I look for a band gap of 1.286 eV, within 0.070 eV, among 14 crystals of space group Cm. The calculations are done with r2SCAN+D3(BJ) in GPAW 26.7.0, one crystal at a time. I should add that the structures themselves were relaxed earlier with r2SCAN, not with the method used for these values. Each candidate comes with a known mean atomic mass, given in this table.

```
candidate     mean atomic mass (u)
AlGa3In2P6                   54.30
AlGaIn2N4                    47.80
SiGe2Sn                      73.01
AlIn4As3P2                   77.30
AlGaIn2Sb4                  101.67
SiC                          20.05
Al3In3As5P                   69.25
B6AsP5                       24.55
AlGaIn3As3P2                 72.79
Ga2In2SbAsP2                 78.46
HgCdTe2                     142.05
Cd2TeSe                     107.85
AlGaInP3                     50.74
Ga3In2SbAs4                  86.03
```

For crystals of space group Cm, I know from earlier results that the band gap mostly falls as the mean atomic mass rises. Where I need a smaller band gap, I pick a candidate whose mean atomic mass is higher.

1. To begin, I calculate SiGe2Sn and obtain a band gap of 0.000 eV.
2. The value falls short, so I look for a lower mean atomic mass and pick B6AsP5, at 24.55 u. Its result is 1.317 eV.

That is within the tolerance, so this is the crystal I was looking for.